Searching crystals of space group P4/mmm that contain platinum for a given maximum zone-centre phonon frequency without LO shift

Candidates: 15 crystals of space group P4/mmm that contain platinum. Target maximum zone-centre phonon frequency without LO shift: 238.3 cm⁻¹, within 4.0 cm⁻¹. Method: EAM in LAMMPS, one candidate at a time.

The mean nearest-neighbour distance of every candidate is known from earlier calculations. It is listed below.

| candidate | mean nearest-neighbour distance (Å) |
|---|---|
| Fe3Co4Pt | 2.4326 |
| CoPt | 2.6152 |
| Fe4Ni3Pt | 2.5108 |
| Fe6Ni5Pt | 2.5088 |
| FeNi6Pt | 2.4892 |
| Co3PdPt2 | 2.6143 |
| TiAgPt2 | 2.8081 |
| Fe9Pd2Pt | 2.5819 |
| PtMo | 2.7585 |
| Fe6AgPt | 2.5728 |
| NiCu6Pt | 2.5260 |
| Fe8Co7Pt | 2.4522 |
| NiCu2Pt | 2.5236 |
| FePt2Mo | 2.6564 |
| Ni9PdPt2 | 2.5305 |

Earlier results for crystals of space group P4/mmm that contain platinum show a trend. Those with a larger mean nearest-neighbour distance mostly have a lower maximum zone-centre phonon frequency without LO shift. This guides the choice.

1. Fe4Ni3Pt is calculated first. It gives 294.6 cm⁻¹.
2. The value lies above the target. A candidate with a larger mean nearest-neighbour distance is needed. FePt2Mo, at 2.6564 Å, gives 213.7 cm⁻¹.
3. A straight line through the last two results points to a mean nearest-neighbour distance of roughly 2.6121 Å. Among those left, Co3PdPt2 is nearest with 2.6143 Å. Its result is 251.0 cm⁻¹.
4. By a linear estimate, the target lies near a mean nearest-neighbour distance of 2.6286 Å. The next candidate is CoPt (2.6152 Å), the closest left. It gives 244.6 cm⁻¹.

The search ends without a match. Based on the results so far and the rule that guided the search, the wanted crystal should have a mean nearest-neighbour distance between 2.6152 Å and 2.6564 Å. No untried candidate falls in that range. The closest result was that of CoPt, at 244.6 cm⁻¹.